Search over pressure for a chosen minimum optical phonon frequency of NaScO2 (I4_1/amd)

For NaScO2 (I4_1/amd), the pressure is varied until the minimum optical phonon frequency reaches 136.86 cm⁻¹ within 2.00 cm⁻¹. Each run is a PBEsol calculation in Quantum ESPRESSO. Results are available for 0, 1.5, 3, 4.5 and 6 GPa, and nowhere in between.

At 0 GPa, the starting run gives 121.52 cm⁻¹. With the first run at an extreme setting and a result below the target, there is no room to go further out. The search continues with 1.5 GPa and obtains 130.28 cm⁻¹. A straight line through the last two runs reaches the target at about 2.6 GPa. The nearest available setting is 3 GPa, which gives 136.43 cm⁻¹. That result is close enough to 136.86 cm⁻¹, and the search stops after three runs.

The table below lists every run described above, in the order in which they were made.

| pressure (GPa) | min. optical phonon at Γ (cm⁻¹) |
|---|---|
| 0 | 121.52 |
| 1.5 | 130.28 |
| 3 | 136.43 |